A crystal with a chosen band gap from among films that contain cadmium

We search 13 films that contain cadmium for one with a band gap of 1.226 eV (to within 0.090 eV), calculating candidates one by one with PBE in GPAW 26.7.0. The table below lists the mean nearest-neighbour distance for every candidate, taken from earlier calculations.

```
candidate         crystal structure                     film  mean nearest-neighbour distance (Å)
CdCu2Sn(11-20)                P-6m2                    6.3 Å                                2.577
LiCd(111)                     Fd-3m                   15.5 Å                                2.842
CdSnS3(11-20)                   R-3                    9.9 Å                                2.479
ZnCd2SeS2(11-20)               P3m1                    4.1 Å                                2.402
MgCdSeS(11-20)                  R3m                    4.2 Å                                2.445
CdS(110)                zinc blende                   14.5 Å                                2.525
ZnCdSeS(11-20)                 P3m1                    6.1 Å                                2.406
CdSbS2Cl(001)                  Pnma                    6.4 Å                                2.490
NaCdAu2Ge2(100)                Imm2                    4.3 Å                                2.650
CdGe2Te3(11-20)                   –  13 Å, Cd at the surface                                2.794
BaCdSbF(100)                 P4/nmm                    7.0 Å                                2.718
CdSnTe3(11-20)                  R3m                    4.4 Å                                2.854
Mg4CdO5(010)                   Immm                    6.6 Å                                2.147
```

Earlier results for films that contain cadmium show that those with a larger mean nearest-neighbour distance mostly have a smaller band gap, which guides our choice among them.

Starting with ZnCdSeS(11-20), we obtain a band gap of 1.997 eV. The result is above the target. Next is CdCu2Sn(11-20), with a larger mean nearest-neighbour distance of 2.577 Å, giving 0.000 eV. Fitting a straight line to the last two results gives a mean nearest-neighbour distance near 2.472 Å. Running CdSnS3(11-20), at 2.479 Å, yields 1.229 eV. This crystal fits the search, and no further candidates need to be checked.